The task is to find a biaxial strain in the (0001) plane for NiH2O2 (P-3m1). At that biaxial strain in the (0001) plane, the density should be 4.10 g/cm³, within 0.01 g/cm³. Calculations with r2SCAN+rVV10 in VASP 6.6.1 answer this. The settings at which a calculation may be performed are restricted to -0.75, 0, +0.75 and +1.5 %.

At 0 %, the first run yields 4.14 g/cm³. So far the result was too high. It is known that stretching a crystal usually lowers its density. That pointed to +0.75 % as the next setting. The run gave 4.10 g/cm³. This result is within the tolerance. In total the search used two runs.